At which biaxial strain in the (010) plane does the density of Ni4SiGe3 (Pm) reach 7.42 g/cm³, within 0.01 g/cm³? We answer this with MACE-MPA-0 calculations in MACE. The choice of setting is limited to -1.5, 0, +1.5 and +3 %.

First run: 0 %, giving 7.51 g/cm³.

The value so far is too high. Since stretching a crystal usually lowers its density, the next setting is +3 %. It gives 7.42 g/cm³. That is close enough to 7.42 g/cm³. No further runs are needed.